The question is at which pressure the mean nearest-neighbour distance of AlB5N6 (P3m1) reaches 1.581 Å, within 0.001 Å. Calculations with GFN1-xTB in tblite 0.8.0 answer it. No runs can be made at settings other than 0, 3, 6 and 9 GPa.

Run 1: 0 GPa. Result: 1.585 Å.

Status: the value is too high. Known relation: pressure usually brings the atoms closer together. Next setting: 3 GPa. Result: 1.581 Å.

This value is within the tolerance around the target of 1.581 Å. The search is complete after two runs.